Goal: the biaxial strain in the (001) plane at which the volume per atom of CuGe2N3 (Cmc2_1) reaches 11.03 Å³, within 0.02 Å³. Calculations with PET-MAD-S 1.6 in UPET answer this. At present, runs can be done only at -2.4, -1.6, -0.8 and 0 %.

Run 1 at 0 % gives 11.17 Å³.

It is known that stretching a crystal usually gives it more volume. With the value too high, the next setting is -0.8 %, and it gives 11.04 Å³.

This is close enough to the target, and the search ends after two runs.